Searching sheets that contain tin for a target electron affinity

Target: an electron affinity of 5.35 eV, within 0.06 eV. Candidates: 11 sheets that contain tin. Method: r2SCAN+rVV10 in VASP, one candidate per run. The geometries used here were relaxed with PBE+D3(BJ) in an earlier step.

From earlier calculations, the candidates have the following band gaps:

```
candidate                         form  band gap (eV)
SnS2       parallel, S over a deeper S          1.814
SnSe2                         2 layers          0.927
GeSnSe4                       2 layers          0.361
SiSn3S8                       2 layers          1.505
SnPbO2                        2 layers          1.452
PtSnS4                    single layer          1.428
ZrSnS4                        4 layers          0.307
TiSn3Se8                      2 layers          0.368
Pt2SnSe6                  single layer          1.212
SnPbI6                        2 layers          0.925
HfSn2S6                       2 layers          1.290
```

The choice draws on earlier results for sheets that contain tin: there, a larger band gap usually comes with a smaller electron affinity.

First calculated is Pt2SnSe6: 4.53 eV. A smaller band gap should raise the result, so SnPbI6 (0.925 eV) follows and gives 5.42 eV. A linear estimate gives a band gap of about 0.948 eV for the target. Among those left, SnSe2 with 0.927 eV is closest, and its value is 5.34 eV. This crystal fits the target, and no further candidates are needed.